# Finding the biaxial strain in the (001) plane that gives ZrV2 (cubic Laves) a chosen density of states near the Fermi level

The task is to find the biaxial strain in the (001) plane at which ZrV2 (cubic Laves) has a density of states near the Fermi level of 1.84 states/eV per atom, within 0.01 states/eV per atom, using PBEsol in Quantum ESPRESSO. Calculations are available only at -3.6, -2.4, -1.2 and 0 %.

The first result, at 0 %, is 1.87 states/eV per atom.

At the first setting, which lies at one end of those available, the value is too high. It follows that the next candidate is −1.2 %. This run gives 1.84 states/eV per atom. That lies close enough to the target of 1.84 states/eV per atom, and the search stops here.